Using Quantum ESPRESSO with PBEsol, we determine the thickness of a film with (110) faces at which the mean nearest-neighbour distance of NbN (I4_1md) comes to 2.119 Å, allowing a tolerance of 0.002 Å. Runs are limited to 4.1, 5.1, 6.1 and 7.1 Å, and no intermediate settings are available.

Starting at 7.1 Å, we obtain 2.125 Å.

At the extreme setting used first, the value was too high. Settings on one side are therefore the only ones left, and 6.1 Å was tried next. It gave 2.120 Å.

This lies within the tolerance, and the search is complete after two runs in total.